For SiGe (I-4m2), which strain along [110] under uniaxial stress gives a minimum direct gap of 1.00 eV within 0.01 eV? Calculations with HSE06@PBE in GPAW 26.7.0 decide. All structures were first relaxed with PBEsol. The admissible settings are 0, +1, +2 and +3 %, and no others.

First result, at 0 %, is 1.14 eV.

Since the first run already sat at an end of the range and came out too high, every remaining candidate lies on one side of it. Next: +1 %. Result: 1.08 eV.

The linear estimate is about +2.3 %, and the nearest setting available is +2 %. It gives 1.00 eV.

The result lies within the tolerance around the target 1.00 eV. The search stops after three runs.